Tuning the volume per atom of GaInAs2 (R3m) through the biaxial strain in the (0001) plane

Using PBE in CP2K, we search for the biaxial strain in the (0001) plane that gives GaInAs2 (R3m) a volume per atom of 26.502 Å³, within 0.040 Å³. The choice is limited to -1, -0.5, 0, +0.5 and +1 %, because runs were possible only at these settings.

We start at +1 %, which gives 27.328 Å³. Up to this point the value was too high. It is known that stretching a crystal usually gives it more volume, so the search moved to +0.5 % and obtained 27.116 Å³. From a straight line through the last two runs, the target should be reached near -0.95 %. The run at -1 %, the nearest available setting, gives 26.510 Å³. This is within the tolerance, so the search ended after three runs.